### Finding the biaxial strain in the (010) plane that gives PdGe (Pnma) the wanted density

This entry searches for the biaxial strain in the (010) plane at which the density of PdGe (Pnma) is 9.13 g/cm³, allowing 0.01 g/cm³. PET-MAD-S 1.6 calculations in UPET supply the values. The calculations can be set up at -2, -1, 0, +1 and +2 %, and at no other settings.

Starting at 0 %, the calculation gives 9.17 g/cm³. So far the result is too high. It is known that stretching a crystal usually lowers its density. That points to +2 % as the next setting, and it gives 9.09 g/cm³. From the last two runs, a linear estimate gives +1.0 %. The closest setting available is +1 %, and it gives 9.13 g/cm³. This meets the target of 9.13 g/cm³ within the tolerance, which ends the search.